Finding the biaxial strain in its plane that gives TaPtSeS3 (single layer) a chosen mean nearest-neighbour distance

Question: at which biaxial strain in its plane does the mean nearest-neighbour distance of TaPtSeS3 (single layer) reach 2.440 Å, within 0.001 Å? Calculations with MACE-MPA-0 in MACE 0.3.16 answer it. Only the settings -2, -1, 0, +1 and +2 % are available for runs.

A first run at 0 % yields 2.436 Å. The result so far is too low. As stretching a crystal usually moves its atoms apart, the search moves to +2 %, which yields 2.442 Å. A straight line through the last two runs reaches the target at about +1.3 %. The nearest available setting is +1 %, which gives 2.440 Å. The result is close enough to 2.440 Å, and the search is complete after three runs.